**Ba2TiSnO6 (P4/mmm): density controlled by biaxial strain in the (001) plane**

A series of PET-OMat-S calculations with UPET was used to identify the biaxial strain in the (001) plane at which the density of Ba2TiSnO6 (P4/mmm) comes to 6.48 g/cm³, within 0.01 g/cm³. Calculations are available only at the following settings: -1.5, -0.75, 0, +0.75 and +1.5 %.

We began at 0 %, which yields 6.41 g/cm³.

Because stretching a crystal usually lowers its density, a value that is too low indicates on which side the target lies. The next run was therefore made at -0.75 % and yielded 6.48 g/cm³.

The tolerance is thus satisfied, and the search terminates after two runs.